Matching a target elastic constant C13 within crystals that contain magnesium

We search 12 crystals that contain magnesium for an elastic constant C13 of 79.9 GPa within 3.0 GPa, computing one candidate at a time with MACE-MPA-0 in MACE 0.3.16.

We start from known values. The next table gives the mean nearest-neighbour distance of each candidate from earlier work.

| candidate | structure | mean nearest-neighbour distance (Å) |
|---|---|---|
| La2MgHfO6 | R3 | 2.1413 |
| MgHfCu2S4 | P-3m1 | 2.2287 |
| MgZnPb2Sb4 | I-4 | 2.7405 |
| Mg2HfTiO6 | R3 | 1.9807 |
| MgZn2Te3 | P3m1 | 2.7172 |
| MgRuO3 | R3c | 2.0048 |
| MgMnCdO3 | P3m1 | 2.0686 |
| Mg2InCuS4 | I-42m | 2.4004 |
| Mg6CdS7 | R-3m | 2.6163 |
| Mg3Zn2HgO6 | P3m1 | 2.0161 |
| MgCu5O6 | P3m1 | 1.9588 |
| BaMgSO | R3m | 2.5774 |

Past results for crystals that contain magnesium guide the search. In these crystals a larger mean nearest-neighbour distance mostly means a lower elastic constant C13.

MgMnCdO3 comes first, with an elastic constant C13 of 72.5 GPa.

The value is too low. Next is MgRuO3, whose mean nearest-neighbour distance of 2.0048 Å is smaller, and the result is 133.6 GPa.

From a linear estimate, the target sits at a mean nearest-neighbour distance of about 2.0609 Å. Mg3Zn2HgO6, with 2.0161 Å, is the nearest candidate left and gives 78.1 GPa.

That matches the target of 79.9 GPa, and the search ends after three runs.